Finding a crystal with a target Debye temperature among crystals that contain tin

Out of 14 crystals that contain tin, which has a Debye temperature of 293.1 K, within 8.0 K? I computed candidates one after another with PET-OMAD-S in UPET. The volume per atom of every candidate is already known from previous calculations:

```
candidate,structure,volume per atom (Å³)
TiSn3Se4S4,Cm,23.714
Cd2SiSnP4,I-4,22.920
Zn2Sn2Sb3P,C2,28.451
Pd4Ge2SnPb,Cc,17.773
ZnSnAs2,I-42d,25.062
Ge11Sn,Cm,23.759
Ge3SnSe2S6,R-3m,20.526
Hf3Sn3N8,R-3m,13.155
Si5Ge5Sn2,Cm,23.243
Pd6SnPb,Fm-3m,16.066
MgAg2SnSe4,I-42m,26.713
SiSnC2,P-4m2,12.882
Ge7Sn,Pmn2_1,24.204
CdSnP2,I-42d,25.048
```

Earlier results for crystals that contain tin show that a larger volume per atom mostly goes with a lower Debye temperature, which guides the choice here.

Zn2Sn2Sb3P goes first and gives a Debye temperature of 220.4 K. As the value fell short of the target, CdSnP2, whose volume per atom is smaller at 25.048 Å³, was calculated next and gave 283.0 K. Linear estimate: the target sits at a volume per atom near 24.499 Å³. Of the remaining candidates, Ge7Sn (24.204 Å³) is closest, giving 286.4 K. So this one matches 293.1 K, and the search ends here.